This search covers 15 single layers. The target ionisation energy is 7.1 eV, within 0.1 eV. Candidates are calculated one after the other with HSE06@PBE in GPAW. The structures used here come from a relaxation with PBE+D3(BJ). That step came first.

For each candidate, earlier calculations provide the band gap. These values are listed below.

| candidate | band gap (eV) |
|---|---|
| LiGaCl4 | 4.6 |
| Bi4Te4SeS | 1.4 |
| ZrBrN | 3.1 |
| PtTe2 | 1.0 |
| HfSnSe4 | 1.3 |
| SbAsTe2Se | 1.1 |
| In6TeSe4S | 1.8 |
| As4Se3S3 | 1.4 |
| MgPb3I8 | 3.3 |
| Nb2O5 | 4.8 |
| GeAsSe | 2.7 |
| YBiI6 | 3.9 |
| HfSn2Se6 | 1.0 |
| SrSbSe3 | 2.1 |
| BiClO | 3.8 |

The choice uses a trend seen before in single layers. Crystals of this kind with a larger band gap mostly have a higher ionisation energy.

First candidate: SrSbSe3. Its ionisation energy comes out at 6.5 eV. Below the target. Next candidate: GeAsSe, with a larger band gap of 2.7 eV. Result: 6.2 eV. This step went away from the target, although the rule of thumb said otherwise. So the band gap does not explain everything. GeAsSe is set aside, and the search continues. Since the value is below the target, MgPb3I8 follows, with its larger band gap of 3.3 eV. It gives 6.6 eV. A straight line through the last two results puts the target at a band gap of about 4.1 eV. Of the candidates left, YBiI6 comes nearest with 3.9 eV, and it gives 7.1 eV. This crystal is the one sought. The search ends.